### Which of the crystals that contain hafnium has the wanted shear modulus?

Which of 14 crystals that contain hafnium has a shear modulus of 137.74 GPa, within 5.00 GPa? To answer this, we calculate the shear modulus with PET-OMat-S in UPET 0.3.1, one candidate at a time. Earlier calculations already give the formation energy of each candidate, as listed in the table below.

<table>
<tr><th>candidate</th><th>formation energy (eV/atom)</th></tr>
<tr><td>HfTi2CrN4 (Cmmm)</td><td>-1.431</td></tr>
<tr><td>HfTa2NbN4 (Pmm2)</td><td>-1.280</td></tr>
<tr><td>Hf4TiB5 (Immm)</td><td>-0.386</td></tr>
<tr><td>HfVSiC (R3m)</td><td>-0.523</td></tr>
<tr><td>HfNb2MoN4 (P2/m)</td><td>-0.929</td></tr>
<tr><td>HfNiSn (half-Heusler)</td><td>-0.634</td></tr>
<tr><td>HfAu2S3 (Cc)</td><td>-0.683</td></tr>
<tr><td>Zr2Hf3CN4 (R3m)</td><td>-1.679</td></tr>
<tr><td>HfNb (P2_1/m)</td><td>0.065</td></tr>
<tr><td>HfTi2N (Cmmm)</td><td>-1.028</td></tr>
<tr><td>HfTi2C3 (P-3m1)</td><td>-0.877</td></tr>
<tr><td>HfNbN (P4/nmm)</td><td>-1.159</td></tr>
<tr><td>HfTiC2 (P6_3mc)</td><td>-0.397</td></tr>
<tr><td>ZrHf4N5 (Immm)</td><td>-1.810</td></tr>
</table>

Earlier results for crystals that contain hafnium show that those with a higher formation energy mostly have a lower shear modulus, and this guides the choice of candidates.

We begin with HfAu2S3. Its shear modulus comes out as 4.52 GPa. As the value falls short of the target, a crystal with a lower formation energy is chosen next. This is ZrHf4N5, at -1.810 eV/atom, and the result is 134.26 GPa. With this result the search ends: this crystal is the one that was looked for.